Our target is a band gap of 5.79 eV, with a tolerance of 0.20 eV, somewhere among 11 crystals that contain germanium. We calculate the candidates one by one with HSE06@PBE in GPAW. The geometries used here come from an earlier relaxation with PBE.

For every candidate, the mean atomic mass is known beforehand and given below.

```
candidate   structure  mean atomic mass (u)
SiGe             R-3m                 50.36
Si2GeSnO8          P3                 31.29
ZrHfGe2O8          Pm                 45.25
SiGe2SnO8          P2                 35.00
ZrSi4GeN8          Pm                 27.73
SiGeSn2O8        C2/m                 38.84
Si2GeN4        spinel                 26.40
LiAlSiGeO6         C2                 23.06
Si2GeSnO8         R3m                 31.29
ZrSi4GeN8         R3m                 27.73
Si3Ge2           C2/m                 45.90
```

Among crystals that contain germanium, a higher mean atomic mass has mostly gone with a smaller band gap in earlier results, and the search uses this to choose the next candidate.

First up is SiGe2SnO8, with a result of 3.58 eV. Too low, so we choose a lower mean atomic mass. The next candidate is LiAlSiGeO6 (23.06 u), which gives 5.93 eV. That settles it after two runs: this crystal is the one we were looking for.